The task is to find the biaxial strain in the (0001) plane at which the volume per atom of GaGe2SbTe5 (P3m1) reaches 28.367 Å³, within 0.060 Å³. rev-vdW-DF2 calculations in VASP 6.6.1 provide the answer. We can run calculations only at -2.4, -1.2, 0, +1.2 and +2.4 %.

The first run, at -1.2 %, gives 28.078 Å³. The current result is too low, and stretching a crystal usually gives it more volume. The search therefore tries +1.2 % next and obtains 28.671 Å³.

From the last two runs, a linear estimate gives about 0.0 %. The closest setting is 0 %, and it gives 28.393 Å³. This lies within the tolerance around the target of 28.367 Å³, so the search stops after three runs.